## Tuning the lattice parameter c of NbB2 (P6/mmm) by share of Nb replaced by V

This exercise finds the share of Nb replaced by V giving NbB2 (P6/mmm) a lattice parameter c of 3.23 Å, within 0.01 Å. All runs are PET-OMAD-S calculations in UPET 0.3.1. The calculations can be set up for the following settings and no others: 0, 33.3, 66.7 and 100 %.

At 100 %, the first calculation yields 2.99 Å. The first result, taken at an end of the range, was too low. This leaves only one direction open. Running with 66.7 % gives 3.12 Å.

Fitting a straight line to the last two results puts the target near 39 %. The run at 33.3 %, the nearest setting, gives 3.23 Å. The result lies within the tolerance, and the target of 3.23 Å is met after three runs.